Which of 9 films that contain germanium has an electron affinity of 5.18 eV, within 0.09 eV? To answer this, PBE calculations in the unnamed code were run for one candidate at a time.

Each candidate's mean nearest-neighbour distance, as obtained in earlier calculations, is given in the following table.

```
candidate           crystal structure                    film  mean nearest-neighbour distance (Å)
GeSnSb2Te5(010)                    Cm                  12.4 Å                                 2.84
MgGeO3(0001)                      R-3                   4.6 Å                                 1.91
SiGeO4(001)                      P2_1                  21.4 Å                                 1.66
LaSiGe(100)                     I-4m2                   4.3 Å                                 2.67
SiGe6C(11-20)                    P3m1                   7.7 Å                                 2.26
Si2GeO6(001)                        –  8 Å, Ge at the surface                                 1.77
GeSnO4(010)                      Cmmm                  13.3 Å                                 1.95
Si2GeSnC2(11-20)                 P3m1                   5.3 Å                                 1.98
K6Au6Ge3Se8S4(010)                  –  10 Å, S at the surface                                 2.57
```

The choice of candidates followed a trend seen in earlier results for films that contain germanium: where the mean nearest-neighbour distance was larger, the electron affinity was mostly smaller. Candidate 1, LaSiGe(100), gave an electron affinity of 3.01 eV. Since the value fell short of the target, Si2GeSnC2(11-20) was chosen for its smaller mean nearest-neighbour distance of 1.98 Å. Its result was 4.42 eV. The result lay below the target. The next candidate, SiGeO4(001), had a smaller mean nearest-neighbour distance (1.66 Å) and gave 5.34 eV. A straight line through the two latest results set the target near a mean nearest-neighbour distance of 1.72 Å, so Si2GeO6(001), at 1.77 Å, was calculated next. It gave 5.16 eV. With this result inside the tolerance, the crystal was identified and no further candidates were examined. The search used four runs.